Which of these 12 crystals of space group P3m1 reaches a density of 2.754 g/cm³, to within 0.100 g/cm³? To find out, we run PBE calculations in VASP, one crystal after another. The following table gives the mean atomic mass of each candidate, known before the search starts.

```
candidate  mean atomic mass (u)
Si2BiTe5                 112.89
PbTeS4                    77.17
AlGa2P3                   43.23
Y2SiClF                   52.07
PtSO                      81.05
HfSiF                     75.19
Al3N                      23.74
Zn3Se2S                   64.36
ZrH5                      16.04
Ca5SnN                    47.59
Zn5O3                     46.86
Ga2AsP                    61.34
```

The search draws on a trend seen in earlier results for crystals of space group P3m1: a higher mean atomic mass mostly comes with a higher density.

Our first calculation is for Ga2AsP, with a result of 4.573 g/cm³.

Too high, so we pick a candidate with a lower mean atomic mass. AlGa2P3 has 43.23 u and gives 3.438 g/cm³.

The last two results, joined by a straight line, point to a mean atomic mass near 32.32 u. Running Al3N, whose mean atomic mass of 23.74 u is the nearest among those left, gives 2.747 g/cm³.

That matches 2.754 g/cm³ within the tolerance, so this crystal is the one, found after three runs.